At which biaxial strain in the (001) plane does Ba2ZnMoO6 (Fm-3m) have a mean nearest-neighbour distance of 2.1100 Å, within 0.0010 Å? To find out, we run PBEsol calculations in VASP at several settings. Here the available settings are -2.25, -1.5, -0.75 and 0 %, and results exist for no others.

A first calculation at −2.25 % yields 2.1009 Å. We know that stretching a crystal usually moves its atoms apart. With the value so far too low, this tells us to continue with −1.5 %, and that run yields 2.1098 Å. This meets the target of 2.1100 Å within the tolerance, which ends the search.